Among 9 crystals that contain titanium, we look for one whose band gap comes to 2.02 eV within 0.08 eV, calculating the band gap with LDA in PySCF for one candidate after another. Before these calculations were made, the structures had been relaxed with a different method, PBEsol. For guidance we have the mean atomic mass of each candidate, which is known in advance and given in the following table.

```
candidate	structure	mean atomic mass (u)
Ti3Co3SiGe2	P-6	54.9
TiO2	P4_2/mnm	26.6
Ba2HfTiO6	P4/mmm	59.7
TiO2	P3_221	26.6
TiPd3	Cu3Au type	91.8
TiNiSi	half-Heusler	44.9
ZrTiPb2O6	P4mm	64.9
BaTiO3	Amm2	46.6
TiGe	zinc blende	60.2
```

Earlier results for crystals that contain titanium show that those with a higher mean atomic mass mostly have a smaller band gap. This guides the choice among the candidates. The first candidate is Ba2HfTiO6, whose band gap comes out as 1.74 eV. As the last result is too low, we move to BaTiO3, whose mean atomic mass is lower at 46.6 u, and obtain 1.97 eV. This meets the target 2.02 eV within the tolerance, and the search among the crystals concludes after two runs.